Which biaxial strain in the (010) plane gives PtIrSi2 (P2_1/m) a volume per atom of 14.30 Å³, within 0.03 Å³? Runs with LDA in SIESTA 5.4.2 are used to find it. Runs are available only at -1, 0, +1 and +2 %.

The first setting is 0 %. It gives 14.35 Å³. The last result was too high. The next setting was chosen on the side indicated by a known effect. That effect is that stretching a crystal usually gives it more volume. With −1 %, the value is 14.21 Å³. The search ends without a match. The target of 14.30 Å³ falls between the results for −1 % and 0 %. These are adjacent settings. Neither is within the tolerance. 0 % comes closest, at 14.35 Å³. Interpolating linearly gives about −0.4 %.